At which biaxial strain in the (100) plane does the band gap of SiGeO4 (Cmmm) come to 5.3 eV, within 0.1 eV? Calculations with GLLB-SC, run in GPAW 26.7.0, are used to find out. These calculations start from structures that had already been relaxed with PBE. The settings open to calculation are limited to -1, -0.5, 0, +0.5 and +1 %.

The initial calculation, at 0 %, returns 4.9 eV.

The result falls short of the target, and a second point is needed to see which way to go. At +1 % the value is 4.6 eV.

On a linear estimate from the two latest runs, the target lies near -1.33 %. The nearest setting is -1 %, giving 5.3 eV.

The run at -1 % gives 5.3 eV, which meets the target of 5.3 eV. This took three runs in all.

The table below gives every run, in chronological order.

```
strain (%)  band gap (eV)
0                     4.9
1                     4.6
-1                    5.3
```